Among 9 crystals that contain tantalum, a crystal with a formation energy of -0.8421 eV/atom, within 0.0900 eV/atom, was sought by calculating the formation energy of one candidate after another with HSE06 in VASP 6.6.1. Values of the mean nearest-neighbour distance from earlier calculations are available for all candidates and are given in the table.

```json
[
  {"candidate": "TiTa3C4", "structure": "Pm-3m", "mean nearest-neighbour distance (Å)": 2.208},
  {"candidate": "Ta3MoC4", "structure": "Pm-3m", "mean nearest-neighbour distance (Å)": 2.210},
  {"candidate": "TaCuAg2Te4", "structure": "P-42m", "mean nearest-neighbour distance (Å)": 2.647},
  {"candidate": "MgTaVO6", "structure": "Cm", "mean nearest-neighbour distance (Å)": 1.805},
  {"candidate": "TaIrGe", "structure": "half-Heusler", "mean nearest-neighbour distance (Å)": 2.585},
  {"candidate": "BaCaScTaO6", "structure": "F-43m", "mean nearest-neighbour distance (Å)": 2.168},
  {"candidate": "SrTaNO2", "structure": "P4mm", "mean nearest-neighbour distance (Å)": 2.080},
  {"candidate": "ScTaSn2O6", "structure": "Fm-3m", "mean nearest-neighbour distance (Å)": 2.162},
  {"candidate": "TaP", "structure": "rock salt", "mean nearest-neighbour distance (Å)": 2.509}
]
```

Among crystals that contain tantalum, a larger mean nearest-neighbour distance has in earlier results mostly gone with a higher formation energy, which served as a guide in choosing the next candidate. The search begins with Ta3MoC4, which gives -0.4892 eV/atom. Too high a value calls for a smaller mean nearest-neighbour distance, so BaCaScTaO6, with 2.168 Å, follows and gives -3.2873 eV/atom. The value being too low, the search turns to TiTa3C4, which has a larger mean nearest-neighbour distance (2.208 Å). Its calculated value is -0.8521 eV/atom. This crystal is therefore the one that was sought, and the search ended there.